### Finding a crystal with a target shear modulus among crystals that contain silicon

Out of 9 crystals that contain silicon, which has a shear modulus of 145.2 GPa, within 5.0 GPa? I computed candidates one after another with PBE in CP2K. Each candidate's volume per atom, from earlier calculations:

| candidate | structure | volume per atom (Å³) |
|---|---|---|
| WSiGe | P4/mmm | 14.58 |
| Si3C | P-4m2 | 14.87 |
| MoSi2 | P6_222 | 13.53 |
| MoSiO4 | Cmmm | 9.56 |
| ScIrSi3 | I4mm | 16.38 |
| ZrSiGe2 | Amm2 | 21.16 |
| Co3IrSi4 | R3 | 11.59 |
| TaSi2 | P6_222 | 14.67 |
| Nb3Si | Pm-3n | 16.69 |

The choice uses a trend from earlier results for crystals that contain silicon: where the volume per atom is larger, the shear modulus is mostly lower.

Starting with WSiGe: 156.4 GPa. Too high. A larger volume per atom should help, so Si3C (14.87 Å³) comes next and yields 83.9 GPa. As the value fell short of the target, TaSi2, whose volume per atom is smaller at 14.67 Å³, was calculated next and gave 143.2 GPa. This crystal fits, so the search stops.